We are given 12 crystals of space group P-3m1 that contain selenium. We look for one whose Young's modulus equals 83.49 GPa to within 2.00 GPa. Each candidate is calculated separately with PBE in VASP. Before starting, we collect the formation energy of each candidate. These results come from earlier calculations and appear in the table below.

```
candidate,formation energy (eV/atom)
Cd2SnSe3,-0.4715
Mg2PbSe3,-0.9817
MgPb2Se3,-0.7550
CsAu3Se2,-0.4976
Mg3SeO2,-1.9161
Cd3TeSe2,-0.4001
MgPb2Se2S,-0.7564
Mg2SnSe3,-0.9330
AlInCu2Se4,-0.3634
Sn3TeSe2,-0.3881
MgZn2Se2S,-0.6770
Cd2PbSe3,-0.5084
```

We can use a trend found in earlier results for crystals of space group P-3m1 that contain selenium. In these crystals, the Young's modulus is mostly lower where the formation energy is higher. That guides our choice.

First we take Cd3TeSe2. Its Young's modulus is 61.74 GPa. Too low. Next comes MgPb2Se3, with a lower formation energy of -0.7550 eV/atom. It yields 66.92 GPa. The linear estimate gives a formation energy of -1.8903 eV/atom. The best match left is Mg3SeO2, at -1.9161 eV/atom. The calculation gives 120.51 GPa. A linear estimate from the last two results suggests a formation energy of about -1.1140 eV/atom. Among those left, Mg2PbSe3 is nearest, at -0.9817 eV/atom. Its result is 80.35 GPa. Step one is to fix the range. By the search rule and the results so far, the formation energy of the wanted crystal lies between -1.9161 eV/atom and -0.9817 eV/atom. Step two is to compare the untried candidates with this range. No candidate falls within it. The closest result stays with Mg2PbSe3, at 80.35 GPa.